# How to pick, from crystals of space group Imm2, a crystal with a chosen formation energy

Our question: among 10 crystals of space group Imm2, which one has a formation energy of -0.3643 eV/atom, to within 0.0200 eV/atom? Each candidate is calculated separately with r2SCAN in the unnamed code. For every candidate, the mean atomic mass is already known. The table lists it.

```
candidate  mean atomic mass (u)
Si2GeSn2                  73.24
TiSnP2N6                  31.26
Ga2BP3                    40.53
Al3AsP2                   36.30
In5AsP4                   77.29
AlGa2As3                  65.20
Hg3SeS2                  124.14
GaIn2P3                   65.38
AlIn3P2N2                 57.68
GeSn                      95.67
```

For crystals of space group Imm2, earlier results suggest that a higher mean atomic mass usually goes with a higher formation energy. This helps us decide which candidate to try.

First up is GeSn, for which we obtain 0.0742 eV/atom.

The result is above the target. Following the rule of thumb, we move to a lower mean atomic mass and choose Ga2BP3 (40.53 u), which gives -0.3759 eV/atom.

This is within the tolerance of the target, so this crystal is the one we were looking for.